## Finding a given ionisation energy within films that contain gallium

Target: an ionisation energy of 4.59 eV, within 0.05 eV. Candidates: 12 films that contain gallium. Method: WC in SIESTA, one candidate per run. Before these calculations, all structures had been relaxed with PBE.

Earlier calculations give the band gap of each candidate:

```
candidate	crystal structure	film	band gap (eV)
AlGa2P3(11-20)	P3m1	5.8 Å	0.466
GaAlP2(11-20)	R3m	9.7 Å	0.953
Ga2InAs3(11-20)	P3m1	4.2 Å	1.621
GaInO3(0001)	R-3	4.8 Å	1.260
AlGaO3(0001)	R-3	17.9 Å	3.536
Ga3AlN4(010)	Cm	4.8 Å	1.385
SrGa2H2(11-20)	P-3m1	4.4 Å	0.310
Ga2AsP(11-20)	R3m	6.0 Å	0.381
GaAlAs2(11-20)	R3m	10.2 Å	0.825
GaIn4Bi5(100)	I-4m2	4.8 Å	0.631
GaIn2As2N(100)	Imm2	7.8 Å	0.764
AlGaInP3(010)	Cm	6.0 Å	0.608
```

For films that contain gallium, earlier results show band gap and ionisation energy mostly rising together. A larger band gap therefore points to a higher ionisation energy.

For GaIn4Bi5(100), the first candidate, the ionisation energy comes out as 4.32 eV. Since the result lies below the target, GaAlP2(11-20) comes next, with a larger band gap of 0.953 eV. Its value is 5.37 eV. The last two results, joined by a straight line, place the target at a band gap of about 0.714 eV. GaIn2As2N(100), at 0.764 eV, is nearest and gives 4.90 eV. After three runs, the search stops without a result. The results and the search rule place the wanted band gap between 0.631 eV and 0.764 eV. None of the untried candidates lies in this interval. The nearest value came from GaIn4Bi5(100): 4.32 eV.